The question was which strain along [0001] under uniaxial stress brings the volume per atom of KNbS3 (R3m) to 23.20 Å³, give or take 0.02 Å³. I answered it with PET-MAD-S 1.6+D3(BJ) runs in UPET. Keep in mind that the settings are limited to -1.5, -0.75, 0, +0.75 and +1.5 %.

At 0 %, the result was 23.28 Å³.

We are too high at this point. It is known that stretching a crystal usually gives it more volume. That points to -0.75 %, which gives 23.20 Å³.

This lies within the tolerance of the target. The search took two runs.